Shear strain between [110] and [001] needed for the target band gap of InP (zinc blende)

At which shear strain between [110] and [001] does the band gap of InP (zinc blende) come to 0.404 eV, within 0.006 eV? We answer this with PBE calculations in FLEUR. Runs are possible only at 0, +1.2, +2.4 and +3.6 %.

The first result, at 0 %, is 0.442 eV.

Result of the first run: too high, at the end of the range of settings. The search therefore continues on the one remaining side, with +2.4 %, which gives 0.369 eV.

By a straight line through the last two points, the target lies near +1.2 %. At +1.2 %, the closest available, the result is 0.406 eV.

The result meets the target of 0.404 eV within tolerance, and the search is complete.